**Search for the pressure that gives BaSr2Hf4PbO12 (I4/mmm) a target lattice parameter c**

Sought: the pressure at which the lattice parameter c of BaSr2Hf4PbO12 (I4/mmm) reaches 16.42 Å, within 0.03 Å. This is answered by calculations with PET-MAD-S 1.6+D3(BJ) in UPET. Runs are restricted to the settings 0, 5, 10 and 15 GPa.

A first run at 0 GPa gives 16.49 Å.

So far the result is too high. It is known that pressure usually shortens the lattice parameters. The next setting was therefore 5 GPa, which gave 16.34 Å.

No available setting satisfies the tolerance. 0 GPa and 5 GPa are neighbours whose results enclose 16.42 Å, but neither is close enough. 0 GPa is the closest, with 16.49 Å. Linear interpolation between them gives about 2.3 GPa.